**Finding the biaxial strain in the (0001) plane that brings Al2Ga (CdI2 type) to a chosen density**

To find where the density of Al2Ga (CdI2 type) comes to 3.954 g/cm³, within 0.007 g/cm³, we vary the biaxial strain in the (0001) plane and calculate each setting with PET-OMat-S in UPET. Only the settings -2.4, -1.2, 0, +1.2 and +2.4 % are available for calculation.

A first calculation at 0 % yields 4.004 g/cm³. So far the result is too high, and physics points the way: stretching a crystal usually lowers its density. The search therefore tries +2.4 % and obtains 3.919 g/cm³. A linear estimate places the target around +1.4 %. We take the nearest setting, +1.2 %, and obtain 3.959 g/cm³. The value falls inside the tolerance around the target, which ends the search after three runs.